Matching the density of MoC (WC type) to a goal through the pressure

At what pressure does the density of MoC (WC type) come to 9.03 g/cm³, within 0.01 g/cm³? Calculations with PBEsol in ABINIT answer this. The available settings are limited to 0, 2.5, 5 and 10 GPa.

The first run, at 0 GPa, gives 8.80 g/cm³. Our current value is too low, and pressure raises the density. The search therefore moves to 5 GPa, which gives 8.92 g/cm³. The last two runs, joined by a straight line, put the target at roughly 9.6 GPa. At 10 GPa, the closest setting to that, the result is 9.03 g/cm³. This is close enough to the target, and no further runs are needed.

The following table gathers every run described so far, listed in the order they were made.

```
pressure (GPa),density (g/cm³)
0,8.80
5,8.92
10,9.03
```